**Screening crystals of space group Pm-3n by formation energy**

Among 10 crystals of space group Pm-3n, the aim was a formation energy of -0.50 eV/atom to within 0.02 eV/atom. Each candidate was calculated in turn with PBE in VASP.

The table below lists the mean nearest-neighbour distance of each candidate from earlier calculations.

\begin{tabular}{lr}
\hline
candidate & mean nearest-neighbour distance (Å) \\
\hline
Ta3Si & 2.639 \\
Ti3Pt & 2.594 \\
V3Ir & 2.462 \\
Ta3Sn & 2.740 \\
Nb3Ga & 2.665 \\
Cr3Si & 2.317 \\
V3Ge & 2.453 \\
V3Sn & 2.555 \\
CaPt3O4 & 2.130 \\
Fe3Si & 2.319 \\
\hline
\end{tabular}

The choice was guided by earlier results for crystals of space group Pm-3n: a larger mean nearest-neighbour distance mostly went with a higher formation energy.

The search began with CaPt3O4, at -1.08 eV/atom.

The result was below the target, so V3Ir came next, at a larger mean nearest-neighbour distance of 2.462 Å. It gave -0.51 eV/atom.

This was the crystal being looked for, and the search ended there.